The goal is an elastic constant C11 of 332 GPa for ZrH2 (I4/mmm), with a tolerance of 4 GPa. We vary the pressure and calculate each case with PBEsol in VASP 6.6.1. Only a fixed set of settings can be run: 0, 5, 10 and 15 GPa.

At 10 GPa, the starting point, the value comes out as 306 GPa. This falls short of the target. A single run cannot tell us which way to move, so we add a run at 5 GPa. It gives 276 GPa. From the last two points, a straight line predicts the target at roughly 14.3 GPa. At 15 GPa, the nearest available setting, we get 335 GPa. That value is near enough to the target, so we stop after three runs.

The runs described so far are gathered below. Each row is one run, listed in the order in which it was made.

| pressure (GPa) | C11 (GPa) |
|---|---|
| 10 | 306 |
| 5 | 276 |
| 15 | 335 |